This search covers 14 crystals of space group P4/mmm and targets a volume per atom of 11.690 Å³ within 0.300 Å³. The volume per atom is calculated for each candidate in turn, with LDA in the unnamed code. Each candidate's mean atomic mass is already available, as shown below.

| candidate | mean atomic mass (u) |
|---|---|
| BaSrTi2O6 | 42 |
| Sc2CoSn | 67 |
| Zr3SiO8 | 36 |
| Mn6ZnGeC2 | 49 |
| Li2TaNbO6 | 38 |
| MnNiS2 | 44 |
| CoNiPt4 | 150 |
| FeNiPt2 | 126 |
| Na2TaNbO6 | 42 |
| Ba2CuHgO4 | 75 |
| Rb2TaNbO6 | 54 |
| Zn7CuC2 | 55 |
| Mg14FeCuO16 | 22 |
| K2TaNbO6 | 45 |

We are guided by a trend from earlier results for crystals of space group P4/mmm: a higher mean atomic mass mostly comes with a larger volume per atom. The first result, for Ba2CuHgO4, is 17.018 Å³. The result is above the target. Next is Mg14FeCuO16, with a lower mean atomic mass of 22 u, giving 9.028 Å³. The value is too low, and Sc2CoSn, having a higher mean atomic mass of 67 u, is therefore examined. It gives 17.602 Å³. Drawing a straight line through the latest two results gives a mean atomic mass of about 36 u. We calculate Zr3SiO8 (36 u) and obtain 9.954 Å³. The result is below the target. Next is Zn7CuC2, with a higher mean atomic mass of 55 u, giving 12.927 Å³. The value is above the target. The next candidate should have a lower mean atomic mass. Li2TaNbO6 has 38 u, and it gives 11.871 Å³. With this result the crystal meets the target of 11.690 Å³, and we stop after six runs.